## What biaxial strain in the (001) plane brings CrB (Cmcm) to the wanted density

The task is to find the biaxial strain in the (001) plane at which CrB (Cmcm) has a density of 6.566 g/cm³, to within 0.010 g/cm³. The density is calculated with PBEsol in VASP 6.6.1. Calculations can only be carried out at the following settings: -1.6, -0.8, 0, +0.8 and +1.6 %.

The first run, at 0 %, gives 6.411 g/cm³. The value so far is too low. Since stretching a crystal usually lowers its density, the next setting to try is −0.8 %, which gives 6.485 g/cm³.

From a straight line through the two latest points, the target should be near −1.68 %. At −1.6 %, the nearest possible setting, we get 6.560 g/cm³. No more runs are needed, since this result is within the tolerance of the target.

The runs described so far are summarised in the following table, in the order they were made.

| strain (%) | density (g/cm³) |
|---|---|
| 0 | 6.411 |
| −0.8 | 6.485 |
| −1.6 | 6.560 |